**Screening crystals of the Cu3Au type that contain iron by minimum optical phonon frequency**

Among 8 crystals of the Cu3Au type that contain iron, the aim was a minimum optical phonon frequency of 175 cm⁻¹ to within 2 cm⁻¹. Each candidate was calculated in turn with MACE-MPA-0 in MACE 0.3.16.

The table below lists the volume per atom of each candidate from earlier calculations.

| candidate | volume per atom (Å³) |
|---|---|
| TaFe3 | 12.6 |
| Fe3Pt | 13.1 |
| FePt3 | 15.0 |
| Fe3As | 12.1 |
| FeNi3 | 11.2 |
| AlFe3 | 11.8 |
| FePd3 | 14.8 |
| FeCo3 | 11.3 |

In earlier results for crystals of the Cu3Au type that contain iron, the minimum optical phonon frequency was mostly lower when the volume per atom was larger. The candidates were chosen with this in mind.

The minimum optical phonon frequency of Fe3Pt, the first candidate, was 127 cm⁻¹. Too low: the next choice was FeNi3, whose volume per atom was smaller at 11.2 Å³. The result was 195 cm⁻¹. The linear estimate pointed to a volume per atom of about 11.8 Å³. Among the remaining candidates, AlFe3 was nearest with 11.8 Å³, and it gave 176 cm⁻¹. This crystal was the one sought, which ended the search.